### Which biaxial strain in the (001) plane gives RuO2 (rutile) the density of states near the Fermi level I want

This page records a search for the biaxial strain in the (001) plane that brings the density of states near the Fermi level of RuO2 (rutile) to 0.62 states/eV per atom (tolerance 0.01 states/eV per atom), using r2SCAN in the unnamed code. Runs are possible at 0, +1, +2 and +3 % and at no other settings.

I began with 0 % and got 0.49 states/eV per atom. The next run uses +1 % and gives 0.51 states/eV per atom. I chose it because the first run, made at the extreme setting, gave a result that was too low, so only settings on one side were left. I kept going the same way, to +2 %, and got 0.55 states/eV per atom. From a linear estimate over the last two runs, the target should be near +3.7 %. The nearest setting I can use is +3 %: 0.62 states/eV per atom. This lies within the tolerance, which ends the search after four runs.

Here are all the runs described above, in the order I made them.

```json
[
  {"strain (%)": 0, "DOS within 0.2 eV of the Fermi level (states/eV per atom)": 0.49},
  {"strain (%)": 1, "DOS within 0.2 eV of the Fermi level (states/eV per atom)": 0.51},
  {"strain (%)": 2, "DOS within 0.2 eV of the Fermi level (states/eV per atom)": 0.55},
  {"strain (%)": 3, "DOS within 0.2 eV of the Fermi level (states/eV per atom)": 0.62}
]
```